We want to know at which share of Cd replaced by Mg the maximum zone-centre vibration frequency of CdS (rock salt) comes to 256.9 cm⁻¹, allowing a deviation of 3.0 cm⁻¹. Calculations with PET-OMat-S in UPET give the answer. The runs can only be made at the following settings: 0, 25, 50, 75 and 100 %.

We start at 100 %. This gives 294.9 cm⁻¹. The first run used a setting at one end of the range, and its value came out too high. Only settings on one side remain, so the next run uses 50 %. It gives 273.1 cm⁻¹. We are closer now, but not yet there. Going further in the same direction, to 0 %, yields 239.4 cm⁻¹. A linear estimate from the last two runs puts the target near 26 %. The nearest setting we can use is 25 %. It gives 258.5 cm⁻¹. Since this is close enough to 256.9 cm⁻¹, the search is complete.

The table below lists all the runs described above, in the order in which they were carried out.

```
share replaced (%)  max. vibration at Γ (cm⁻¹)
100                                      294.9
50                                       273.1
0                                        239.4
25                                       258.5
```